## Search over thickness of a film with (10-10) faces for a chosen ionisation energy of GaSb (wurtzite)

Target: an ionisation energy of 4.450 eV for GaSb (wurtzite), within 0.020 eV. Calculations with PBEsol in VASP 6.6.1 search over thickness of a film with (10-10) faces. The search is limited to runs at 3.7, 7.5, 11.2 and 14.9 Å.

At 11.2 Å, the result is 4.482 eV.

Too high so far. With a single run the direction is unknown, so 7.5 Å is tried next: 4.558 eV.

That step went the wrong way. Crossing to the other side, at 14.9 Å, gives 4.440 eV.

The result lies within tolerance, and the search is complete after three runs.